This page records a search for the pressure at which the band gap of KBr (rock salt) comes to 7.341 eV, with a tolerance of 0.030 eV. All runs use G0W0@LDA in ABINIT. Structures were not relaxed in these runs but taken from a prior relaxation with PBEsol. We can run calculations at 0, 1.5, 3 and 6 GPa and at no other settings.

The search begins with a run at 0 GPa, giving 6.997 eV.

The first run used the setting at one end of the range, and its value came out too low. That leaves only the settings on one side, so 3 GPa is tried next. It gives 7.328 eV.

With 7.328 eV at 3 GPa, the target of 7.341 eV is met, after two runs in total.